Among 11 crystals of space group P3m1 that contain iodine, the aim is to find one with a lattice parameter a of 4.39 Å, within 0.02 Å. The lattice parameter a is calculated with rVV10 in the unnamed plane-wave code, one candidate at a time.

The mean atomic mass of each candidate needs no new calculation. It is given in the table below.

```
candidate,mean atomic mass (u)
Ga2PI,74.33
Mn2PI,66.94
SbTeI,125.42
Ga2IN,70.09
Ga2AsI,85.32
Ga2SbI,97.03
PTeI,95.16
Sn3I5Br,118.95
BiTeI,154.49
Ge3I5Br,103.59
Ga2BiI,118.83
```

Earlier results for crystals of space group P3m1 that contain iodine show that a higher mean atomic mass mostly goes with a larger lattice parameter a. This trend guides the choice of candidates.

The search starts with Mn2PI, which gives 4.01 Å.

Since the result is too low, a candidate with a higher mean atomic mass is chosen. Ga2SbI has a mean atomic mass of 97.03 u and gives 4.33 Å.

A straight line through the last two results puts the target at a mean atomic mass of about 102.67 u. Of the remaining candidates, Ge3I5Br comes nearest, with 103.59 u. It gives 4.26 Å.

The rule of thumb fails for Ge3I5Br, whose result lies further from the target. Other factors besides the mean atomic mass must play a role. The search proceeds. Since the result is too low, a candidate with a higher mean atomic mass is chosen. Sn3I5Br has a mean atomic mass of 118.95 u and gives 4.51 Å.

Fitting a straight line through the last two results points to a mean atomic mass of about 111.58 u. Ga2BiI is the closest candidate left, at 118.83 u, and gives 4.38 Å.

It meets the target of 4.39 Å within the tolerance. The search ends after five runs.